At what biaxial strain in the (100) plane does HfSi2Ge4SnO16 (Cm) reach a band gap of 2.715 eV, within 0.030 eV? I addressed this with a series of PBEsol calculations in VASP 6.6.1. Calculations can be carried out only at the following settings: -3, -2, -1 and 0 %.

My first run used 0 % and gave a value of 2.080 eV. My first run, at an end of the range of settings, fell short of the target. With every remaining setting on one side of it, I continued with -1 % and obtained 2.257 eV.

A straight line through the last two runs reaches the target at about -3.6 %. The nearest available setting is -3 %, which gave 2.715 eV. The value at -3 %, 2.715 eV, satisfies the target. This required three runs altogether.